**Finding the right density among crystals of space group P6_3mc**

Which of 10 crystals of space group P6_3mc has a density of 6.2 g/cm³, within 0.2 g/cm³? We calculate the density for one candidate at a time with PBE+D3(BJ) in the unnamed code.

The mean atomic mass is already known for each candidate and is listed below.

\begin{tabular}{lr}
\hline
candidate & mean atomic mass (u) \\
\hline
PtB2 & 72.23 \\
CdF2 & 50.14 \\
ZnS & 48.72 \\
SiO2 & 20.03 \\
C & 12.01 \\
AgI & 117.39 \\
SnTe2 & 124.64 \\
MgS & 28.18 \\
SnS2 & 60.94 \\
SiC & 20.05 \\
\hline
\end{tabular}

For crystals of space group P6_3mc, a higher mean atomic mass has mostly gone along with a higher density in earlier results. That trend guides which candidate to try. Our first calculation, for SiO2, yields 3.5 g/cm³. That is too low, so we turn to a crystal with a higher mean atomic mass: CdF2, whose mean atomic mass is 50.14 u. It gives 6.0 g/cm³. It therefore matches the target of 6.2 g/cm³, and the search is complete.